Which biaxial strain in the plane normal to [111] gives BN (zinc blende) a volume per atom of 5.66 Å³, to within 0.01 Å³? Runs with r2SCAN in the unnamed code settle the question. Only the settings -2.08, -1.25, -0.83, -0.42 and 0 % are available for runs.

You start at 0 % and obtain 5.88 Å³. The current value is too high. From physics we know that stretching a crystal usually gives it more volume, so -0.42 % is the sensible next choice. It yields 5.83 Å³. A linear estimate from the last two runs points to about -1.85 %. You take the closest setting, -2.08 %, and get 5.66 Å³. That meets the target within the tolerance. The search ends here, after three runs.